Target: a volume per atom of 18.273 Å³ for Al2Ga2P3N (Pm), give or take 0.100 Å³. The setting to find is the share of P replaced by As. Calculations are done with PBE in VASP 6.6.1. The available settings are 0, 33.3, 66.7 and 100 %. There are no runs at any other setting.

First run, at 66.7 %: 19.596 Å³. Too high, and one run alone gives no direction. At 0 % the result is 18.337 Å³. That meets the target of 18.273 Å³ within the tolerance, which ends the search.